Target: a work function of 4.595 eV, within 0.050 eV, among 10 films with (110) faces that contain niobium. Candidates are calculated one at a time with PBE in VASP 6.6.1. Previously calculated mean nearest-neighbour distances of the candidates are as follows.

\begin{tabular}{lrrr}
\hline
candidate & crystal structure & film & mean nearest-neighbour distance (Å) \\
\hline
TaNb3(110) & Fm-3m & 11.7 Å & 2.798 \\
TaNbTc2(110) & – & 9 Å, Ta at the surface & 2.676 \\
NbN(110) & I4\_1md & 4.1 Å & 2.089 \\
Nb2WMo2(110) & C2/m & 8.5 Å & 2.638 \\
TiTaNb2Tc4(110) & – & 9 Å, Ti at the surface & 2.652 \\
Nb3Al8(110) & C2/m & 3.5 Å & 2.658 \\
Nb3ZnNi(110) & I4mm & 9.3 Å & 2.626 \\
TiNbRu2(110) & Heusler & 8.8 Å & 2.623 \\
Ta2Nb3(110) & – & 12 Å, Ta at the surface & 2.801 \\
HfTaNbC3(110) & I4mm & 4.5 Å & 2.184 \\
\hline
\end{tabular}

The choice relies on earlier results for films with (110) faces that contain niobium: where the mean nearest-neighbour distance is larger, the work function is mostly larger.

The first candidate is TiNbRu2(110), with a work function of 4.437 eV. Below target. TaNbTc2(110), whose mean nearest-neighbour distance is larger at 2.676 Å, gives 4.554 eV. This crystal matches the target of 4.595 eV. The search ends after two runs.